**The change in volume per atom of selenium-doped crystals and the choice of one crystal to match a target**

We searched among 9 selenium-doped crystals for one with a change in volume per atom of 3.18 %, within 0.20 %, calculating the change in volume per atom of one candidate at a time with MACE-MPA-0 in MACE 0.3.16.

The table below lists the distance to the site's neighbours of each candidate, taken from earlier calculations.

```json
[
  {"candidate": "In2O3", "crystal structure": "R-3c", "defect": "Se-doped, cell of 40 atoms", "mean distance to neighbours (Å)": 2.515},
  {"candidate": "Cs2PtCl6", "crystal structure": "Fm-3m", "defect": "Se-doped, cell of 36 atoms", "mean distance to neighbours (Å)": 2.409},
  {"candidate": "Bi2TeO2", "crystal structure": "I4/mmm", "defect": "Se-doped, cell of 25 atoms", "mean distance to neighbours (Å)": 3.726},
  {"candidate": "BaI2", "crystal structure": "P-62m", "defect": "Se-doped, cell of 27 atoms", "mean distance to neighbours (Å)": 3.194},
  {"candidate": "MgCu2SiS4", "crystal structure": "Pmn2_1", "defect": "Se-doped, cell of 32 atoms", "mean distance to neighbours (Å)": 2.428},
  {"candidate": "Ac2BrClO2", "crystal structure": "P4mm", "defect": "Se-doped, cell of 24 atoms", "mean distance to neighbours (Å)": 3.721},
  {"candidate": "Al5As3P2", "crystal structure": "R3m", "defect": "Se-doped, cell of 30 atoms", "mean distance to neighbours (Å)": 2.555},
  {"candidate": "RuO2", "crystal structure": "P4_2/mnm", "defect": "Se-doped, cell of 24 atoms", "mean distance to neighbours (Å)": 2.273},
  {"candidate": "Ga3AlN4", "crystal structure": "P3m1", "defect": "Se-doped, cell of 32 atoms", "mean distance to neighbours (Å)": 2.301}
]
```

Among selenium-doped crystals, earlier results showed that the change in volume per atom was mostly smaller where the distance to the site's neighbours was larger. The search followed this trend.

We began with Se-doped Al5As3P2 and obtained −0.62 %. The value lay below the target, so the search moved to a smaller distance to the site's neighbours. For Se-doped RuO2, with 2.273 Å, the calculation gave 4.08 %. According to a straight line through the two latest points, the target corresponded to a distance to the site's neighbours near 2.327 Å. We chose Se-doped Ga3AlN4, whose distance to the site's neighbours of 2.301 Å came closest, and obtained 4.62 %. Contrary to the rule of thumb, the value for Se-doped Ga3AlN4 lay further from the target, which showed that distance to the site's neighbours alone did not decide the outcome. We continued. Being too high, the result led to the choice of Se-doped In2O3, a crystal with a larger distance to the site's neighbours of 2.515 Å, which yielded 3.30 %. This crystal met the target within the tolerance, and the search ended after four runs.